Mean nearest-neighbour distance of GaAlAs2 (P3m1) as a function of biaxial strain in the (0001) plane

This section finds the biaxial strain in the (0001) plane giving GaAlAs2 (P3m1) a mean nearest-neighbour distance of 2.4392 Å, within 0.0020 Å, using PET-OMAD-S+D3(BJ) calculations in UPET. The permitted settings are -1.5, -0.75, 0, +0.75 and +1.5 %. No other values can be requested.

At +1.5 %, the first calculation yields 2.4449 Å. The current value is too high. Since stretching a crystal usually moves its atoms apart, the next setting is 0 %, which gives 2.4288 Å.

A straight line through the last two runs reaches the target at about +0.97 %. The nearest available setting is +0.75 %, which gives 2.4388 Å. That lies within the tolerance, so no further runs are made.